Which of the films that contain germanium reaches a chosen work function

Using r2SCAN in VASP, we calculate the work function of 15 films that contain germanium one after the other until one reaches 3.69 eV within 0.06 eV.

The table below lists the mean nearest-neighbour distance for every candidate, taken from earlier calculations.

| candidate | crystal structure | film | mean nearest-neighbour distance (Å) |
|---|---|---|---|
| Ge2Sn3(100) | P4/mbm | 8.0 Å | 2.79 |
| NiPtGe2(100) | Pmn2_1 | 7.2 Å | 2.38 |
| CoNiSiGe(010) | Pmc2_1 | 11.6 Å | 2.26 |
| RhGe(001) | Pnma | 12.9 Å | 2.45 |
| ZrTiSi3Ge(100) | C2 | 4.3 Å | 2.48 |
| TiNiGe(010) | Pnma | 5.6 Å | 2.39 |
| LiPd2Ge(110) | Heusler | 10.6 Å | 2.56 |
| SrPd2Ge2(100) | I4/mmm | 4.4 Å | 2.58 |
| LaScGe(100) | I4/mmm | 8.6 Å | 2.93 |
| NiPdSiGe(010) | Pmc2_1 | 5.9 Å | 2.34 |
| Cu2GeSe3(100) | Imm2 | 6.0 Å | 2.35 |
| PtGe(001) | Pnma | 9.1 Å | 2.48 |
| PdGe(010) | Pnma | 3.5 Å | 2.52 |
| NiIrSiGe(110) | Pmm2 | 4.5 Å | 2.38 |
| SrGe2(11-20) | CdI2 type | 8.2 Å | 2.77 |

The choice of the next candidate follows a trend seen in earlier results for films that contain germanium: a larger mean nearest-neighbour distance mostly comes with a smaller work function. The search starts with LaScGe(100). Its work function is 3.07 eV. This result is too low, so we turn to a crystal with a smaller mean nearest-neighbour distance: SrGe2(11-20), whose mean nearest-neighbour distance is 2.77 Å. It gives 3.56 eV. Too low a value calls for a smaller mean nearest-neighbour distance. With 2.58 Å, SrPd2Ge2(100) fits, and its calculation yields 3.66 eV. With this crystal the search reaches its goal. It takes three runs in all.